Search over biaxial strain in the (001) plane for a target in-plane stress in Si2GeSn3N8 (Pm)

Using VASP 6.6.1 with PBE, runs for Si2GeSn3N8 (Pm) at different values of biaxial strain in the (001) plane are made until the in-plane stress comes within 0.5 GPa of 1.9 GPa. Of all possible settings, only -2, -1, +1 and +2 % can be used in a run.

Starting point +2 % yields 4.2 GPa. With the value too high and the fact that more stretching needs more tensile stress, +1 % is the next setting to run. It yields 2.2 GPa. Close enough to 1.9 GPa. Done after two runs.